## Choosing among crystals that contain gallium by band gap

Exercise: which of 10 crystals that contain gallium has a band gap of 0.671 eV, within 0.080 eV? The band gap is calculated with r2SCAN in GPAW 26.7.0, one candidate at a time. Each candidate's formation energy is known from earlier calculations and is shown in the table.

| candidate | structure | formation energy (eV/atom) |
|---|---|---|
| Ga2TeS | P4/mmm | −0.2773 |
| Al2GaBN4 | Pmm2 | −1.0326 |
| Al2GaBSb4 | Cm | −0.0195 |
| AlGa5Sb2As4 | P1 | −0.3887 |
| GaBP2 | P3m1 | −0.1920 |
| AlGa2In2SbAs4 | Cm | −0.4052 |
| LaAl2GaSb4 | Cm | −0.3705 |
| Sr4Al3GaSi4H4 | P3m1 | −0.5186 |
| Ga2TeSe2 | I4_1md | −0.6308 |
| Ga5InN6 | P3m1 | −0.4869 |

Earlier results for crystals that contain gallium show that those with a higher formation energy mostly have a smaller band gap. We use this to choose the next candidate. Start with Ga5InN6. Its band gap is 1.155 eV. The result lies above the target. So we turn to LaAl2GaSb4, which has a higher formation energy of −0.3705 eV/atom. Its value is 0.000 eV. Fit a straight line to the last two results. The target then lies at a formation energy of roughly −0.4381 eV/atom. So we take AlGa2In2SbAs4, whose formation energy is −0.4052 eV/atom. It gives 0.648 eV. This matches the target of 0.671 eV, so this crystal is the answer.